At which strain along [001] under uniaxial stress does the band gap of CuSbS2 (Pnma) reach 1.568 eV? A deviation of 0.004 eV is allowed. The runs use HSE06 in VASP. These calculations used fixed structures. They had been relaxed earlier with PBEsol. The settings at which a calculation may be performed are restricted to -0.5, 0, +0.5 and +1 %.

The first run is at 0 %. It gives 1.507 eV.

The result falls short of the target. A second run is needed to find the direction. At +1 % the value is 1.567 eV.

The target is met within the tolerance. That ends the search after two runs.